The target is a change in volume per atom of −5.277 % for In2CoCu (P-6m2), within 0.300 %. The setting to vary is pressure. Each run uses PBEsol in the unnamed code. The settings at which a calculation may be performed are restricted to 3, 6, 9 and 12 GPa.

The first result is −7.256 %. It comes from the run at 9 GPa. The value is below the target. The direction is not yet known. A second run at 12 GPa gives −9.062 %.

Draw a straight line through the last two results. It meets the target near 5.7 GPa. The closest setting is 6 GPa, which gives −5.208 %. This result is within the tolerance. In total the search used three runs.

Here are all the runs described above. They are listed in the order they were made.

| pressure (GPa) | change in volume (%) |
|---|---|
| 9 | −7.256 |
| 12 | −9.062 |
| 6 | −5.208 |